You vary the biaxial strain in the (10-10) plane for MgZnCd4S6 (P3m1) until its density comes to 4.133 g/cm³ within 0.009 g/cm³. The calculations run in VASP with r2SCAN. Only the settings -2.4, -1.2, 0, +1.2 and +2.4 % are available for runs.

The first run, at 0 %, gives 4.224 g/cm³. So far the result is too high. We know that stretching a crystal usually lowers its density. This tells us which side to search, and the next run uses +1.2 %, which gives 4.178 g/cm³. A straight line through the two latest points meets the target at roughly +2.4 %. At +2.4 %, the nearest setting, the result is 4.134 g/cm³. The value is within the tolerance, and the search ends after three runs.